**On the share of S replaced by Se required for a given Young's modulus in CaS (rock salt)**

Using VASP and PBEsol, a series of runs was performed on CaS (rock salt) to locate the share of S replaced by Se at which its Young's modulus equals 89.32 GPa within 0.90 GPa. The setting may take the values 0, 25, 50, 75 and 100 % and no others.

The search begins at 0 %, where the result is 102.36 GPa. With the first run at the outermost setting and its value too high, only settings on the opposite side are left to consider. The next run, at 25 %, gives 97.34 GPa. The last two runs, joined by a straight line, point to approximately 65 %. At 75 %, the closest available setting, the value is 88.79 GPa. The tolerance is satisfied with this run, which concludes the search after three runs.